**The work function of Co (hcp) as a function of thickness of a film with (0001) faces**

The question is this. At which thickness of a film with (0001) faces does the work function of Co (hcp) reach 4.38 eV, within 0.01 eV? We answer it with calculations using LDA in GPAW 26.7.0. A different method, PBEsol, was used to relax the structures first. The choice is restricted. Runs are possible at 4, 7.9, 11.9 and 15.8 Å, and not at values in between.

The first run, at 7.9 Å, gives 4.26 eV. Too low. Since one run gives no direction, the next run is at 15.8 Å, and it yields 4.38 eV. The result lies within the tolerance, so no further runs are needed.